# Finding the share of Hg replaced by Cd that gives ZnHgS2 (Cm) a chosen formation energy

For ZnHgS2 (Cm), the formation energy depends on the share of Hg replaced by Cd. The search seeks a formation energy of -0.718 eV/atom, within 0.010 eV/atom. The calculations use GPAW with r2SCAN. The possible settings are 0, 33.3, 66.7 and 100 %. Values between them were not calculated.

A first calculation at 66.7 % yields -0.811 eV/atom. The value is below the target. The direction is not yet known, so a second run follows at 100 %. The result is -0.907 eV/atom. A linear estimate from the last two runs puts the target near 34 %. The closest setting is 33.3 %, which gives -0.718 eV/atom. The value is within the tolerance of the target, so the search stopped.